Screening crystals that contain scandium by mean nearest-neighbour distance

We look for a crystal with a mean nearest-neighbour distance of 2.9693 Å, within 0.0400 Å. There are 12 crystals that contain scandium to choose from. Each candidate is calculated on its own, with PET-MAD-S 1.6 in UPET. We already know the mean atomic mass of all candidates. The table gives it.

| candidate | structure | mean atomic mass (u) |
|---|---|---|
| Sc2InN3 | P-3m1 | 41.13 |
| ScGaN2 | Pmmn | 35.67 |
| ScTe | NiAs type | 86.28 |
| ScBe5 | P6/mmm | 15.00 |
| ScIn3N4 | P-43m | 55.68 |
| YScAlInN4 | Pmm2 | 41.46 |
| ScAl5N6 | P3m1 | 21.99 |
| Sc2BN3 | P4/mmm | 23.79 |
| Lu2ScAl9 | P-3m1 | 53.14 |
| ScCd | CsCl type | 78.68 |
| ScAg3Bi2Se6 | P-3m1 | 105.03 |
| Sc5AlN6 | P2/m | 27.98 |

We use a trend from earlier results. In crystals that contain scandium, a higher mean atomic mass usually comes with a larger mean nearest-neighbour distance.

We start with Sc2InN3. Its mean nearest-neighbour distance comes out as 2.2553 Å. This is too low. So we pick a crystal with a higher mean atomic mass: ScTe, with 86.28 u. It gives 2.9535 Å. The search ends here, after two runs. This is the crystal we looked for.